## Elastic constant C44 among crystals that contain oxygen

We seek, among 11 crystals that contain oxygen, a crystal whose elastic constant C44 is 98.30 GPa to within 4.00 GPa. Each candidate is calculated in turn using optB88-vdW in SIESTA 5.4.2. The table lists the volume per atom of every candidate, taken from earlier calculations.

```
candidate         structure  volume per atom (Å³)
CaTaO3     cubic perovskite                 12.90
Mg4SiPbO8             F-43m                 11.20
HfO2               P4_2/nmc                 11.28
GeO2               P4_2/mnm                  9.94
Sr3SnO                Pm-3m                 27.22
WMoO4                 P-6m2                 11.46
Ba2TiPbO6             Fm-3m                 14.69
CuSnO2                 P4mm                 15.41
ZrO2               fluorite                 11.18
ZnO               rock salt                  9.95
ZrO2               P4_2/mnm                 13.05
```

Among crystals that contain oxygen, a larger volume per atom mostly goes with a lower elastic constant C44, according to earlier results. The search uses this rule. A first calculation, for CuSnO2, yields an elastic constant C44 of 5.20 GPa. This is too low, so a crystal with a smaller volume per atom is tried next: GeO2, whose volume per atom is 9.94 Å³. It gives 114.55 GPa. The line through the two most recent results reaches the target near a volume per atom of 10.75 Å³. We take ZrO2 (fluorite) (11.18 Å³) and obtain 68.69 GPa. Linear estimate from the last two points: a volume per atom of about 10.38 Å³. The closest remaining candidate is ZnO, at 9.95 Å³, which gives 104.17 GPa. After four runs, the interval for volume per atom has narrowed to 9.95 Å³ to 11.18 Å³. This follows from the results and from the rule used to choose each candidate. Since no untried candidate lies in the interval, no further run is made. The closest value found was 104.17 GPa, obtained for ZnO.